For ZrTaC2 (Pmm2), the biaxial strain in the (010) plane giving a Fermi velocity of 3.107 ×10⁵ m/s within 0.007 ×10⁵ m/s is sought through PBE calculations in GPAW. Runs are available at -1, -0.5, 0, +0.5 and +1 % and at no intermediate values.

The first run, at -1 %, gives 3.218 ×10⁵ m/s. An initial calculation at the limit of the range gave a value above the target. Only settings in one direction are therefore left, and 0 % follows with 3.143 ×10⁵ m/s.

Following a straight line through the latest pair of runs points to roughly +0.48 %. The calculation at +0.5 % returns 3.108 ×10⁵ m/s. This lies within the tolerance of the target, so the search ends after three runs.